For LaYAl2O6 (I-42m), the task is to locate the biaxial strain in the (001) plane that gives a density of 5.66 g/cm³, with a tolerance of 0.01 g/cm³. The runs are done with PET-OMat-S in UPET. We cannot choose the setting freely, because runs are possible only at 0, +0.8, +1.6 and +2.4 %.

The search begins at 0 %, where the value is 5.84 g/cm³. Our current result is too high. We know from physics that stretching a crystal usually lowers its density. This points to +0.8 % as the next setting, and the calculation gives 5.78 g/cm³. A straight line through the last two runs reaches the target at about +2.40 %. The nearest setting available is +2.4 %, which gives 5.66 g/cm³. With this value inside the tolerance, the search is complete after three runs.

The runs described above are listed in the next table in the order in which they were made.

| strain (%) | density (g/cm³) |
|---|---|
| 0 | 5.84 |
| 0.8 | 5.78 |
| 2.4 | 5.66 |